## Finding the share of Sb replaced by As that gives GaSb (zinc blende) the wanted transverse speed of sound

Using PBEsol in VASP 6.6.1, we look for the share of Sb replaced by As at which GaSb (zinc blende) has a transverse speed of sound of 2.451 km/s, give or take 0.030 km/s. We can only run the calculation at 0, 25, 50, 75 and 100 %.

We start at 50 %, which gives 2.540 km/s. Too high so far. Since one run gives no direction, we add a run at 75 % and get 2.674 km/s. Following a straight line through the last two runs, the target falls at about 33 %. So the next run is at 25 %, the nearest available setting, giving 2.437 km/s. That is within the tolerance, so the search stops here.